Locating a target elastic constant C12 among crystals of three elements

The search concerns 13 crystals of three elements, of which one with an elastic constant C12 of 53.00 GPa (within 6.00 GPa) is wanted. Each elastic constant C12 is calculated separately with LDA in the unnamed plane-wave code.

The volume per atom of each candidate is known from earlier calculations and is listed below.

| candidate | structure | volume per atom (Å³) |
|---|---|---|
| MgGeO3 | R-3 | 9.47 |
| Al3InN4 | Pm-3m | 9.38 |
| YScO3 | R-3 | 12.47 |
| Si7SnC8 | F-43m | 10.76 |
| MgGeN2 | R3m | 11.62 |
| Ge3Sn4C | P-43m | 24.26 |
| HfWN2 | P-6m2 | 10.57 |
| InPS4 | I-4 | 22.58 |
| Ti3InN4 | Pm-3m | 9.94 |
| MgSiO3 | R-3 | 8.56 |
| Nb4GeC3 | P-43m | 15.68 |
| TaPbS2 | P6_3/mmc | 20.76 |
| MnCo2Sb | Heusler | 12.53 |

Earlier results for crystals of three elements indicate that a larger volume per atom mostly comes with a lower elastic constant C12, and the candidates are chosen with this in mind.

The search starts with Al3InN4, giving 169.47 GPa.

Too high a value is obtained, so the search moves to a larger volume per atom. For InPS4, with 22.58 Å³, the result is 10.09 GPa.

With a straight line through the last two results, the target is placed at a volume per atom of about 19.03 Å³. Of the candidates left, TaPbS2 is nearest, at 20.76 Å³, and the result is 56.27 GPa.

The crystal sought is thus found after three runs.